This entry looks for a band gap of 0.5 eV, to within 0.1 eV, among 8 films that contain gallium, calculating one candidate at a time with PBEsol in VASP 6.6.1. Previous calculations give these mean nearest-neighbour distances for the candidates.

| candidate | crystal structure | film | mean nearest-neighbour distance (Å) |
|---|---|---|---|
| GaIn2(010) | Fmmm | 7.2 Å | 3.010 |
| Ga3SbAs2(100) | I-4m2 | 6.2 Å | 2.488 |
| Ga4InSbAs4(11-20) | R3m | 4.1 Å | 2.446 |
| GaIn2P3(100) | Imm2 | 8.1 Å | 2.405 |
| GaIn2As2N(100) | Imm2 | 3.8 Å | 2.129 |
| Ga2In3As2P3(010) | Imm2 | 8.2 Å | 2.458 |
| Ga2AsN(010) | Cm | 5.3 Å | 2.024 |
| GaIn2As3(100) | Imm2 | 8.4 Å | 2.507 |

Within films that contain gallium, earlier results mostly pair a larger mean nearest-neighbour distance with a smaller band gap. The selection follows this.

GaIn2P3(100) is calculated first and gives 1.2 eV. The result lies above the target, so the search moves to a larger mean nearest-neighbour distance. GaIn2As3(100), at 2.507 Å, gives 0.9 eV. Above target, so the next pick is GaIn2(010), whose mean nearest-neighbour distance, 3.010 Å, is larger. Result: 0.0 eV. Ending the search at this point. The runs made so far, read together with the search rule, place the mean nearest-neighbour distance of the wanted crystal between 2.507 Å and 3.010 Å. No candidate left untried has a mean nearest-neighbour distance in that interval. The nearest we came was GaIn2As3(100)'s value of 0.9 eV.